Choosing the biaxial strain in the (0001) plane at which ZrTiS4 (P-3m1) attains a required volume per atom

We want the biaxial strain in the (0001) plane at which ZrTiS4 (P-3m1) has a volume per atom of 19.53 Å³, within 0.08 Å³. To find it, runs are made with PBE+D3(BJ) in VASP. A run may be requested at -2.4, -1.2, 0, +1.2 and +2.4 %, but not at any other setting.

We begin at 0 %, which gives 19.95 Å³. So far the result is too high. Given that stretching a crystal usually gives it more volume, the setting on the side indicated is -1.2 %, and it yields 19.55 Å³. Since this is close enough to 19.53 Å³, the search ends at this point.